**Finding the pressure that gives GeSnSeS (R3m) a chosen lattice parameter a**

This search concerns GeSnSeS (R3m). We want its lattice parameter a to come to 3.9832 Å, within 0.0070 Å, by choosing the pressure. Each setting is calculated with vdW-DF-cx in SIESTA. The runs are limited to 0, 2, 4 and 8 GPa.

We begin with 0 GPa. This gives 4.0540 Å. The last result was too high. The next step follows from the fact that pressure usually shortens the lattice parameters. We therefore try 2 GPa. The run gives 4.0149 Å.

By a straight line through the last two points, the target lies at about 3.6 GPa. We run at 4 GPa, the nearest setting. This gives 3.9801 Å. The tolerance is met. The search took three runs in total.